## AlBN2 (P3m1): finding the biaxial strain in the (0001) plane that gives a chosen band gap

For AlBN2 (P3m1) I wanted the biaxial strain in the (0001) plane at which the band gap reaches 3.389 eV, within 0.030 eV. I searched for it with PBE calculations in FLEUR. Before these calculations, the crystal structures were relaxed with PBEsol. The available settings are -3, -2, -1 and 0 %. No runs are possible between or beyond these values.

I began with a run at 0 % and got 3.969 eV. My first run used a setting at one end of the available range, and its value was already too high. That left only the settings on one side, so I ran -1 % next, which gave 3.801 eV. Drawing a straight line through the last two results, I expected the target near -3.5 %. The closest setting I could use was -3 %, which gave 3.382 eV. Since this lies within the tolerance, no further runs were needed. The search took three runs in total.